The question was what biaxial strain in the (0001) plane brings the density of CdGeN2 (P3m1) to 6.409 g/cm³, give or take 0.010 g/cm³. I searched for the answer with LDA in VASP 6.6.1. Any run I do has to be at one of 0, +1, +2 and +3 %, as no other settings are possible.

At 0 %, the first result was 6.682 g/cm³. The last result was too high, and since stretching a crystal usually lowers its density, +2 % was the sensible next setting. That run gave 6.497 g/cm³. From a linear estimate based on the last two results, the target should lie near +3.0 %. I ran the closest available setting, +3 %, and got 6.409 g/cm³. This meets the target of 6.409 g/cm³ within the tolerance, and I ended the search after three runs.